Which of 16 films with (11-20) faces has an ionisation energy of 4.803 eV, within 0.100 eV? The ionisation energy is calculated with PBE in the unnamed code, one candidate at a time. Each candidate has a band gap from earlier calculations. These are listed below.

```
candidate,crystal structure,film,band gap (eV)
Li2ClF(11-20),P3m1,10.7 Å,5.552
Y2O3(11-20),P-3m1,11.0 Å,2.763
La2AlFeO6(11-20),R-3,5.5 Å,0.445
Cd2TeSe(11-20),P3m1,9.1 Å,1.469
LaGaO3(11-20),R-3c,5.6 Å,2.857
GaInSe3(11-20),R3c,3.4 Å,0.621
SrPbCl4(11-20),R-3m,7.5 Å,3.489
NaHClF(11-20),R3m,6.1 Å,4.776
Sn2SeS(11-20),R-3m,8.4 Å,0.947
NaFeO2(11-20),R-3m,9.2 Å,0.168
EuGdO2(11-20),R3m,7.7 Å,0.220
GeSnTeSe(11-20),R3m,10.6 Å,0.535
MgZnO2(11-20),P3m1,9.9 Å,2.058
CdTe(11-20),wurtzite,9.3 Å,1.582
In2AsP(11-20),R3m,8.6 Å,0.997
GaIn4P5(11-20),R3m,8.3 Å,1.305
```

Among films with (11-20) faces, a larger band gap has mostly gone with a higher ionisation energy in earlier results. The search uses this as a guide.

The calculation for SrPbCl4(11-20) comes first and yields 6.268 eV.

Since the value is above the target, the search moves to a smaller band gap. Cd2TeSe(11-20), at 1.469 eV, yields 5.588 eV.

The result exceeds the target. Next comes La2AlFeO6(11-20), whose band gap is smaller at 0.445 eV. Result: 4.394 eV.

Fitting a straight line to the last two points places the target near a band gap of 0.796 eV. Sn2SeS(11-20), with 0.947 eV, is nearest among those left and yields 4.619 eV.

A straight line through the last two results puts the target at a band gap of about 1.358 eV. Of the remaining candidates, GaIn4P5(11-20) comes nearest (1.305 eV) and gives 5.278 eV.

By a linear estimate, the target corresponds to a band gap of about 1.047 eV. Among the remaining crystals, In2AsP(11-20) at 0.997 eV is closest. It gives 5.070 eV.

Outcome: no crystal found. Taken together, the results and the search rule put the expected band gap between 0.947 eV and 0.997 eV. None of the candidates not yet computed falls in this interval. Closest value obtained: 4.619 eV, for Sn2SeS(11-20).